The task is to find, among 11 crystals of space group I-4, a crystal with a Young's modulus of 109.5 GPa, within 5.0 GPa. Candidates are calculated one at a time with PBEsol in the unnamed code. Previously calculated values of mean nearest-neighbour distance are as follows.

| candidate | mean nearest-neighbour distance (Å) |
|---|---|
| BeAg2SnS4 | 2.24 |
| ScBiO4 | 1.96 |
| CaCdSn2P4 | 2.55 |
| AlAgSiTe4 | 2.58 |
| MgCdSn2P4 | 2.52 |
| MgZnSiGeP4 | 2.31 |
| MgZn4O5 | 1.97 |
| LaYV2O8 | 1.84 |
| MgZnCd2Se4 | 2.51 |
| Ge5SnN8 | 1.86 |
| SrCdSn2P4 | 2.57 |

The choice of candidates follows a trend seen in earlier results for crystals of space group I-4, where a larger mean nearest-neighbour distance mostly goes with a lower Young's modulus.

The calculation for MgZnCd2Se4, chosen first, gives a Young's modulus of 47.9 GPa. The value lies below the target, so BeAg2SnS4, whose mean nearest-neighbour distance is smaller at 2.24 Å, is calculated next. It gives 58.6 GPa. With the result too low, the search turns to a smaller mean nearest-neighbour distance. MgZn4O5, with 1.97 Å, gives 110.7 GPa. This crystal therefore meets the criterion, and the search stops after three runs.